At which isotropic strain does the volume per atom of ZnCu (CsCl type) reach 12.95 Å³, within 0.04 Å³? PBEsol calculations in the unnamed plane-wave code answer this. Calculations are available only at -3, -2.5, -2, -1, -0.5, 0, +0.5, +1, +1.5 and +2 %.

The first run, at 0 %, gives 12.30 Å³. The current result is too low, and a stretched lattice has more volume per atom. The search therefore moves to +1.5 %. This gives 12.86 Å³. Continuing in the same direction, the run at +2 % gives 13.05 Å³. The target of 12.95 Å³ lies between the results for +1.5 % and +2 %, which are neighbouring settings, but neither result is within the tolerance. The closest is +1.5 %, with 12.86 Å³. A straight line between the two results reaches the target at about +1.74 %.

The table that follows lists each run described above, in order.

```
strain (%)  volume per atom (Å³)
0                          12.30
1.5                        12.86
2                          13.05
```